Finding the pressure at which H4CSN2 (Pnma) reaches a target change in volume per atom

This search varies the pressure for H4CSN2 (Pnma) until its change in volume per atom comes within 0.7 % of -26.8 %. Each run uses HSE06+D3 in VASP. Runs are possible only at 2, 4, 6 and 8 GPa.

Starting at 6 GPa, the calculation returns -23.3 %. That is too high. One run does not show which way to go, so a second run follows at 4 GPa. It gives -19.0 %. A straight line through the last two results puts the target at roughly 7.6 GPa. At 8 GPa, the nearest setting available, the value is -26.6 %. The value falls within the tolerance. No further run is needed.